## Effect of biaxial strain in the (0001) plane on the band gap of ZnGeO3 (R3c)

This section determines the biaxial strain in the (0001) plane at which ZnGeO3 (R3c) has a band gap of 1.744 eV, within 0.020 eV, using PBE in GPAW 26.7.0. Structural relaxation preceded the calculations and was done with PBEsol. Runs are restricted to -2, -1, 0, +1 and +2 %, and no intermediate settings can be computed.

At -2 %, the first run gives 1.817 eV. A value that is too high, from a first run at an extreme setting, leaves settings on one side only. Next in line was -1 %, which gave 1.757 eV. Since the result falls within the tolerance of the target, the search ends.